## Strain along [001] under uniaxial stress required for a target transverse speed of sound in BN (zinc blende)

The target is a transverse speed of sound of 10.49 km/s for BN (zinc blende), within 0.01 km/s, and the setting to be found is the strain along [001] under uniaxial stress. All runs use PBEsol in Quantum ESPRESSO. Only the settings 0, +1.2, +2.4 and +3.6 % can be used for the calculations.

The first run, at 0 %, gives 10.51 km/s. The starting setting sat at the edge of what is available, and the value it produced is too high. That leaves only settings on one side. Running +1.2 % next gives 10.48 km/s. That is within the accepted range of the target, so the search finishes here. By interpolation between the runs, the setting for exactly 10.49 km/s is about +0.80 %.